Goal: find the biaxial strain in its plane that gives MoTe2 (single layer) a minimum direct gap of 0.716 eV, to within 0.020 eV. Method: PBE in the unnamed plane-wave code. The available settings are 0, +1.5, +3 and +6 %. No other values can be run.

Starting at 0 % gives 1.078 eV. The first run used the setting at one end of the range, and its value came out too high. Only settings on one side remain, so +1.5 % is next. It gives 0.964 eV. From the last two runs, a linear estimate gives about +4.8 %. The closest setting we can use is +6 %. This gives 0.704 eV. Close enough. The search stops after three runs.

Table of runs, in the order made:

| strain (%) | minimum direct gap (eV) |
|---|---|
| 0 | 1.078 |
| 1.5 | 0.964 |
| 6 | 0.704 |